The task: find the biaxial strain in the (0001) plane at which ScAlGaInO6 (R3) has a strain normal to the plane of 2.5 %, to within 0.2 %. Each run is a MACE-MPA-0 calculation in MACE. Keep in mind that runs can be done at -3, -1.5, +1.5 and +3 % and nowhere in between.

We start at +3 % and get -2.4 %. Because a crystal that is stretched in a plane usually gets thinner across it, a value that is too low points to -1.5 %. That run gives 1.3 %. A linear estimate from the last two runs points to about -3.0 %, so we run at -3 %, the closest setting, and get 2.6 %. This meets the target within the tolerance, and the search ends.